### Finding the biaxial strain in the (100) plane at which GaCuW2O8 (C2/c) reaches a target in-plane stress

The aim of this numerical experiment is to find the biaxial strain in the (100) plane at which the in-plane stress of GaCuW2O8 (C2/c) reaches -3.070 GPa, within 0.600 GPa, using r2SCAN calculations in VASP. Only the settings -2, -1, +1 and +2 % are admissible in the runs, which means that the search proceeds over these values alone.

A first calculation at +1 % gives a value of 2.760 GPa. As the current result is too high and more stretching needs more tensile stress, the search continues on the side this indicates, with -1 %. That run gives -2.862 GPa. The target of -3.070 GPa is thus met within the tolerance, which concludes the search.